The aim is to find the pressure that brings the volume per atom of AlBP2 (P-3m1) to 13.71 Å³, within a tolerance of 0.03 Å³. The calculations are carried out with PBE+D3(BJ) in GPAW. Calculations could be carried out only at the following settings: 2, 4, 6 and 8 GPa.

Starting at 6 GPa, the calculation yielded 13.50 Å³.

The present result is too low, and because pressure lowers the volume per atom, the appropriate side of the range is clear. The next run, at 4 GPa, returned 13.72 Å³. This result falls within the accepted tolerance around the target of 13.71 Å³. No further setting was tested.